# Biaxial strain in the (001) plane as a handle on the mean nearest-neighbour distance of ZrTiO4 (I-4m2)

The question is at which biaxial strain in the (001) plane the mean nearest-neighbour distance of ZrTiO4 (I-4m2) reaches 1.964 Å, within 0.001 Å. I answered it with PBEsol calculations in Quantum ESPRESSO 7.5. Keep in mind that runs are only possible at -3, -2, -1 and 0 %, so the answer has to be one of those settings.

Starting at 0 %, the result is 1.979 Å.

The current value is too high, and stretching a crystal usually moves its atoms apart. That makes −1 % the sensible next step. It gave 1.974 Å.

Going by a straight line through the previous two points, the target should be near −3.0 %. At −3 %, the nearest setting on offer, the result is 1.964 Å.

This one is inside the tolerance, which ends the search.